## Matching a wanted formation energy across crystals of space group Pm

Using the unnamed code with PBEsol, the workflow calculates the formation energy of 13 crystals of space group Pm one by one until it finds a value of -0.64 eV/atom, within 0.04 eV/atom.

Already known for every candidate, the mean atomic mass is given in the following table.

```json
[
  {"candidate": "Al4Ga2Sb3P3", "mean atomic mass (u)": 58.80},
  {"candidate": "K2TaNbO6", "mean atomic mass (u)": 44.80},
  {"candidate": "AlGaIn2SbAs3", "mean atomic mass (u)": 84.11},
  {"candidate": "NiPd2IrSi4", "mean atomic mass (u)": 72.01},
  {"candidate": "Zr2HfSi3N8", "mean atomic mass (u)": 39.80},
  {"candidate": "MgZnCd2S4", "mean atomic mass (u)": 55.34},
  {"candidate": "V5Ni4Pt4Ge3", "mean atomic mass (u)": 92.98},
  {"candidate": "Ni2PdIrSi2Ge2", "mean atomic mass (u)": 77.18},
  {"candidate": "TiNiPd2Si4", "mean atomic mass (u)": 53.97},
  {"candidate": "GaIn3Sb3N", "mean atomic mass (u)": 99.18},
  {"candidate": "AlGa2InSb3As", "mean atomic mass (u)": 90.18},
  {"candidate": "Nb3Pt3Si2GeSn", "mean atomic mass (u)": 111.15},
  {"candidate": "NiPt3SiGe3", "mean atomic mass (u)": 111.24}
]
```

Since, among crystals of space group Pm, the formation energy has mostly been higher where the mean atomic mass is higher, the workflow takes this into account when choosing the next candidate.

1. For NiPt3SiGe3, the first crystal calculated, the formation energy is -0.53 eV/atom.
2. This is too high, so the next candidate should have a lower mean atomic mass. The choice is Nb3Pt3Si2GeSn, whose mean atomic mass is 111.15 u, and it gives -0.45 eV/atom.
3. Here the rule of thumb fails: Nb3Pt3Si2GeSn moves the result away from the target, showing that the mean atomic mass alone does not determine it. The workflow continues with another candidate. With the last result too high, GaIn3Sb3N is chosen next for its lower mean atomic mass of 99.18 u. Its calculation gives 0.07 eV/atom.
4. The result for GaIn3Sb3N moved away from the target, against the rule of thumb, which shows that mean atomic mass is not all that matters. The search continues. Since the result lies above the target, a crystal with a lower mean atomic mass is taken next: Ni2PdIrSi2Ge2, at 77.18 u, which gives -0.51 eV/atom.
5. From the last two points, a linear estimate suggests a mean atomic mass of roughly 72.25 u. The candidate nearest to this is NiPd2IrSi4, with 72.01 u, and its result is -0.64 eV/atom.

Since the result lies within the tolerance around the target of -0.64 eV/atom, this crystal is the one sought, and the search is complete.